Among 10 crystals that contain nitrogen, find one with a band gap of 4.936 eV to within 0.200 eV. Each candidate needs its own r2SCAN calculation in GPAW. Structural relaxation was done first, with rev-vdW-DF2, not with the method used for the values here.

The mean atomic mass of each candidate is known in advance. Here it is.

```
candidate         mean atomic mass (u)
B6AsN5 (R32)                     17.48
GaBAsN (P3m1)                    42.37
AuBiNF (P3m1)                   109.74
AlBN2 (P-62m)                    16.45
BN (P-6m2)                       12.41
Al3B5N8 (Pmm2)                   15.44
InBN2 (P-6m2)                    38.41
AlGa2BN4 (P-6m2)                 29.16
Al2B2SbN3 (Pmm2)                 29.92
BN (wurtzite)                    12.41
```

For crystals that contain nitrogen, earlier results link mean atomic mass and band gap. Where the mean atomic mass is higher, the band gap is mostly smaller. That steers the search.

First up is InBN2, with a result of 0.000 eV.

A lower mean atomic mass should bring the value up. So we try BN (P-6m2), at 12.41 u. The result is 4.886 eV.

That matches 4.936 eV. The search ends after two runs.